Using PBE in CP2K, the minimum direct gap is calculated for one candidate after another, in order to find which of 13 crystals of space group R3m reaches 1.256 eV within 0.060 eV. Before these calculations, the structures were relaxed with LDA.

For each candidate, the already known mean atomic mass is listed below.

```
candidate    mean atomic mass (u)
HgPbTeS                    141.86
Al2Ga2In3P7                 53.91
Hf2AgIrSn2                 149.08
Lu3GaInN5                   77.95
Sc3GaInN5                   38.94
InAgAsI                    106.13
MgZn3CdS5                   49.32
Cd5Te4S                    110.45
Al2Ga3As2P3                 50.59
Al5SbAs3P                   51.24
Al3GaInN5                   33.55
YSc2In2N5                   47.85
ScNbCo2Sb2                  83.21
```

Among crystals of space group R3m, the minimum direct gap has in earlier results mostly fallen as the mean atomic mass rises, and the search is guided accordingly.

The first crystal calculated is MgZn3CdS5, with a result of 1.822 eV.

To lower the result, the search moves to a higher mean atomic mass: Lu3GaInN5, with 77.95 u, gives 1.611 eV.

The value is too high. Taking ScNbCo2Sb2 next, whose mean atomic mass is 83.21 u and thus higher, gives 1.226 eV.

As this agrees with the target value of 1.256 eV within the tolerance, this crystal is the one sought.